Goal for Ba6GaBiO2 (P4/mmm): find the share of Ba replaced by Sr that gives a Young's modulus of 43.92 GPa, to within 0.60 GPa. Runs are done in SevenNet 0.13.0 at the SevenNet-l3i5 level. Calculations are limited to 0, 16.7, 50, 83.3 and 100 %.

Run 1, at 50 %, yields 35.55 GPa. With the value below target, the next run goes to 0 % to see the trend. It gives 32.94 GPa. That step made things worse, so the search turns round to 83.3 %. Result: 40.68 GPa. Not yet at the target, though the trend is right. At 100 % the result is 44.13 GPa. This meets the target of 43.92 GPa. Search ends. Interpolation between the runs puts exactly 43.92 GPa at about 99.0 %.